Adjustment of biaxial strain in the (0001) plane to set the maximum zone-centre phonon frequency without LO shift of HgCdTe2 (P3m1)

The biaxial strain in the (0001) plane at which HgCdTe2 (P3m1) has a maximum zone-centre phonon frequency without LO shift of 140.3 cm⁻¹ (tolerance 0.4 cm⁻¹) is determined from a series of PBEsol calculations with GPAW. Calculations are available only at -2, -1, 0, +1 and +2 %.

Run 1: 0 %, result 143.3 cm⁻¹. This is too high. The direction of the dependence is not yet known, so a second run is made at −1 %. It gives 146.5 cm⁻¹. A straight line through the last two runs reaches the target at about +0.9 %. The nearest available setting is +1 %, which gives 141.2 cm⁻¹.

A further step in the same direction, to +2 %, gives 140.1 cm⁻¹. The deviation from the target 140.3 cm⁻¹ is within the tolerance, so the search stops here. Interpolation between the runs puts the exact value of 140.3 cm⁻¹ at about +1.82 %.